At which strain along [11-20] under uniaxial stress does the transverse strain of CoRh (P-3m1) reach -0.13 %, within 0.03 %? Calculations with PBE in GPAW 26.7.0 answer this. The choice of setting is limited to -1, -0.5, +0.5 and +1 %.

The first run is at -0.5 %. It gives 0.14 %. So far the value is too high. Since a crystal that is stretched in one direction usually shrinks across it, we move to +1 %. The result is -0.27 %. A straight line through the last two runs reaches the target at about +0.49 %. The nearest available setting is +0.5 %. It gives -0.14 %. The result is close enough to -0.13 %. The search ends after three runs.